**Setting the volume per atom of Sb4Te3S3 (C2/m) by means of strain along [001] under uniaxial stress**

Runs with PBE+D3(BJ) in VASP 6.6.1 are used to find the strain along [001] under uniaxial stress at which Sb4Te3S3 (C2/m) reaches a volume per atom of 28.36 Å³. A deviation of up to 0.03 Å³ is accepted. Calculations are available only at -2.4, -1.2, 0, +1.2 and +2.4 %.

The search starts at 0 %. The result is 28.23 Å³. A result that is too low calls for a change of setting. The change is chosen because stretching a crystal usually gives it more volume. +1.2 % is taken next. It yields 28.36 Å³. This value is close enough to the target. The search is complete.